Task: find the biaxial strain in the (10-10) plane at which VSi2 (P6_422) has a mean nearest-neighbour distance of 2.42 Å (tolerance 0.01 Å). Method: LDA, in the unnamed code. Restriction: the setting is limited to -4.5, -3, -1.5 and 0 %.

Starting at -4.5 %: 2.36 Å.

The value is too low. Given that stretching a crystal usually moves its atoms apart, the appropriate next setting is -1.5 %. The run with -1.5 % gives 2.42 Å.

The target is 2.42 Å, and this result is within the tolerance. Total: two runs.